**Searching among films with (100) faces for a target electron affinity**

We search 11 films with (100) faces for one with an electron affinity of 3.440 eV to within 0.060 eV. Candidates are calculated one after another using HISS in the unnamed code. The crystal structures had been relaxed with HSE06 before these calculations. Earlier calculations provide the band gap for every candidate. These values are collected below.

```
candidate       crystal structure    film  band gap (eV)
AlAgHg2S4(100)              I-42m  14.4 Å            2.5
SrAlGaSe4(100)             P4/nbm   7.7 Å            3.8
TaZn2N3(100)               Cmc2_1   4.9 Å            3.7
Ag2SiSe3(100)              Cmc2_1  12.0 Å            2.6
TeO2(100)              P2_12_12_1   6.4 Å            4.3
BeAg2SnS4(100)                I-4  11.3 Å            2.9
Cd2SiSnP4(100)                I-4  14.4 Å            1.8
Ag2GeTeS2(100)               Imm2   6.2 Å            1.7
Mg2CdSeS2(100)             Cmc2_1   6.2 Å            4.1
SrS3(100)                    Aea2   6.7 Å            2.7
CdSn4Se5(100)                I4/m   9.3 Å            1.2
```

Among films with (100) faces, a larger band gap has mostly gone together with a smaller electron affinity in earlier results, and the choice of candidates is guided by this. We start with SrAlGaSe4(100), which gives 3.269 eV. This is too low, so a crystal with a smaller band gap comes next: TaZn2N3(100), whose band gap is 3.7 eV. It gives 2.724 eV. Contrary to the rule of thumb, TaZn2N3(100) takes the result further from the target. The band gap evidently does not decide alone, and we continue. With the result below the target, we continue with Ag2SiSe3(100), whose band gap is smaller at 2.6 eV. It gives 3.759 eV. From the last two results, a linear estimate suggests a band gap of about 2.9 eV. We therefore calculate BeAg2SnS4(100), whose band gap of 2.9 eV is the closest left, and obtain 3.468 eV. This value agrees with the target of 3.440 eV within the tolerance, so this crystal is the one looked for.